## The strain normal to the plane of ZrHfSe4 (R-3m) as a function of biaxial strain in the (0001) plane

At which biaxial strain in the (0001) plane does the strain normal to the plane of ZrHfSe4 (R-3m) come to −0.63 %, within 0.07 %? I answered this with PBEsol calculations in the unnamed code. The settings are limited to -1, -0.5, +0.5 and +1 %, so any run has to use one of them.

I started at −1 %, which gave 0.82 %. The value so far is too high. Since a crystal that is stretched in a plane usually gets thinner across it, I moved to +0.5 %, which gave −0.32 %. Drawing a straight line through the last two results, I expected the target near +0.91 %. The closest setting I could use was +1 %, which gave −0.59 %. Since this lies within the tolerance, no further runs were needed. The search took three runs in total.